Matching a wanted Fermi velocity within crystals that contain mercury

I wanted to find, among 10 crystals that contain mercury, one with a Fermi velocity of 10.677 ×10⁵ m/s give or take 0.300 ×10⁵ m/s. Each candidate was calculated in turn with PBEsol in GPAW 26.7.0. Earlier calculations give the mean nearest-neighbour distance of each candidate, listed in the table below.

| candidate | structure | mean nearest-neighbour distance (Å) |
|---|---|---|
| HgPbTe2 | R-3m | 3.073 |
| Ag2HgSn | F-43m | 2.973 |
| CdHg | WC type | 2.985 |
| Hg2Sn | antifluorite | 2.984 |
| HgRuAs2 | R3m | 2.389 |
| MgZn2Hg | Heusler | 2.834 |
| LiHg2Bi | Heusler | 3.139 |
| HgPbSeS | P4/mmm | 2.872 |
| MnHgTeSe | P3m1 | 2.626 |
| HgSnS2 | R-3m | 2.789 |

I chose the next candidate using a trend from earlier results: for crystals that contain mercury, a larger mean nearest-neighbour distance mostly means a higher Fermi velocity. The first candidate is CdHg, and its Fermi velocity comes out as 12.255 ×10⁵ m/s. Since the value is too high, the next choice is HgPbSeS, whose mean nearest-neighbour distance is smaller at 2.872 Å. The result is 6.446 ×10⁵ m/s. A straight line through the last two results puts the target at a mean nearest-neighbour distance of about 2.954 Å. Of the candidates left, Ag2HgSn comes nearest with 2.973 Å, and it gives 9.806 ×10⁵ m/s. Fitting a straight line to the last two results, the target should be at a mean nearest-neighbour distance of roughly 2.999 Å. The closest remaining candidate is Hg2Sn (2.984 Å), which gives 10.567 ×10⁵ m/s. That matches 10.677 ×10⁵ m/s, so this is the crystal I was after, found in four runs.